At which biaxial strain in the (0001) plane does the volume per atom of HfTa4C5 (R-3m) come to 11.03 Å³, within 0.01 Å³? This is answered by PBEsol calculations carried out in the unnamed plane-wave code. Only -1, -0.5, 0, +0.5 and +1 % are supported as settings for new runs.

The first run, at 0 %, gives 11.17 Å³.
It is known that stretching a crystal usually gives it more volume. With the current value too high, -1 % was therefore chosen next, and 11.03 Å³ was obtained.
With this, 11.03 Å³ is matched within the tolerance after two runs, and the search is closed.